## Selecting from crystals that contain lead by Fermi velocity

Which of 11 crystals that contain lead has a Fermi velocity of 5.57 ×10⁵ m/s, to within 0.20 ×10⁵ m/s? We calculate the Fermi velocity with LDA in Elk, one candidate at a time. We did not relax the structures with the same method: that step had already been done with PBEsol.

We start from the mean atomic mass of the candidates, known in advance and given in the following table.

```
candidate   structure  mean atomic mass (u)
InPbS2         P4/mmm                    97
LiPb            Fd-3m                   107
InPbO2         P4/mmm                    89
PtPb        NiAs type                   201
Ti2SiPb         P-6m2                    83
Ca3Pb      Cu3Au type                    82
GeSnPb2          P3m1                   151
InPbTe2        P4/mmm                   144
InPbSe2        P4/mmm                   120
LiSnPb2       Heusler                   135
GeSn2Pb          P3m1                   129
```

Earlier results for crystals that contain lead show that those with a higher mean atomic mass mostly have a higher Fermi velocity. We use this to guide the choice.

The first candidate is PtPb, and its Fermi velocity comes out as 7.80 ×10⁵ m/s.

Since we are above the target, we choose a crystal with a lower mean atomic mass. InPbTe2, at 144 u, gives 5.58 ×10⁵ m/s.

That is close enough to the target of 5.57 ×10⁵ m/s, so this crystal is our answer.